**Finding a target lattice parameter a among crystals with the zinc-blende structure**

I am searching 10 crystals with the zinc-blende structure for a lattice parameter a of 4.464 Å, within 0.080 Å, calculating one candidate at a time with r2SCAN+D3(BJ) in VASP.

The mean atomic mass is already known for every candidate and is listed below.

| candidate | mean atomic mass (u) |
|---|---|
| ZnS | 48.7 |
| YCl | 62.2 |
| GaSe | 74.3 |
| CsBr | 106.4 |
| GaP | 50.3 |
| GaN | 41.9 |
| CdS | 72.2 |
| SiC | 20.0 |
| AsTe | 101.3 |
| GaAs | 72.3 |

Among crystals with the zinc-blende structure, a higher mean atomic mass has mostly gone with a larger lattice parameter a in earlier results, so I let that guide the choice.

First run: GaP, with a lattice parameter a of 5.428 Å. To bring the value down I chose SiC, whose mean atomic mass of 20.0 u is lower. Its result is 4.341 Å. Below target. Next candidate: GaN, mean atomic mass 41.9 u, which is higher. It gives 4.493 Å. Close enough to 4.464 Å. This is the one.